### Finding the share of Se replaced by Te that gives Sb4Se3S3 (P2_1/m) a target effective hole mass

We look for the share of Se replaced by Te at which Sb4Se3S3 (P2_1/m) has an effective hole mass of 0.576 mₑ, within 0.010 mₑ, using r2SCAN+D3(BJ) calculations in VASP. Calculations are available only at the following settings: 0, 66.7, 83.3 and 100 %.

The first run, at 83.3 %, gives 0.616 mₑ. The value is above the target, but the direction is not yet known, so we try 100 %. This gives 0.541 mₑ. No available setting reaches the tolerance. The results for 83.3 % and 100 %, which are neighbours, lie on either side of the target of 0.576 mₑ. Choosing the closer one gives 100 % with 0.541 mₑ. On a straight line between them the target lies at about 92 %.